Question: which of 15 crystals that contain lanthanum has a maximum zone-centre phonon frequency without LO shift of 644.17 cm⁻¹, within 20.00 cm⁻¹? Method: PET-OMat-S in UPET, one candidate per run. Earlier calculations provide these values of the mean nearest-neighbour distance:

```json
[
  {"candidate": "LaHf3Bi5", "structure": "P-62m", "mean nearest-neighbour distance (Å)": 2.892},
  {"candidate": "LaAlAu3Ge", "structure": "P2/m", "mean nearest-neighbour distance (Å)": 2.799},
  {"candidate": "NaLaSi4", "structure": "Pmmm", "mean nearest-neighbour distance (Å)": 2.618},
  {"candidate": "La3Fe4Ru4B6", "structure": "Fmm2", "mean nearest-neighbour distance (Å)": 2.248},
  {"candidate": "La4Ga2N5", "structure": "C2/m", "mean nearest-neighbour distance (Å)": 2.111},
  {"candidate": "La3YTi4O12", "structure": "Im-3m", "mean nearest-neighbour distance (Å)": 2.134},
  {"candidate": "LaSi6", "structure": "Cmcm", "mean nearest-neighbour distance (Å)": 2.497},
  {"candidate": "BaLa3P3S", "structure": "P-6m2", "mean nearest-neighbour distance (Å)": 2.951},
  {"candidate": "La2AlRuO6", "structure": "R-3", "mean nearest-neighbour distance (Å)": 2.031},
  {"candidate": "La5Pb3Cl", "structure": "P6_3/mcm", "mean nearest-neighbour distance (Å)": 3.249},
  {"candidate": "LaAl2As2", "structure": "P-3m1", "mean nearest-neighbour distance (Å)": 2.677},
  {"candidate": "La2VZnO6", "structure": "P4/mmm", "mean nearest-neighbour distance (Å)": 2.087},
  {"candidate": "La2PtSi6", "structure": "Amm2", "mean nearest-neighbour distance (Å)": 2.540},
  {"candidate": "La2Nb2O9", "structure": "C2/m", "mean nearest-neighbour distance (Å)": 2.025},
  {"candidate": "LaMg", "structure": "CsCl type", "mean nearest-neighbour distance (Å)": 3.437}
]
```

Among crystals that contain lanthanum, those with a larger mean nearest-neighbour distance mostly have a lower maximum zone-centre phonon frequency without LO shift. The search uses this as a guide.

The first run is for La3Fe4Ru4B6. Its maximum zone-centre phonon frequency without LO shift is 618.04 cm⁻¹. The value falls short. Moving to a smaller mean nearest-neighbour distance, the next candidate is La3YTi4O12 (2.134 Å). It gives 656.50 cm⁻¹. The crystal meets the target. No further candidates are needed.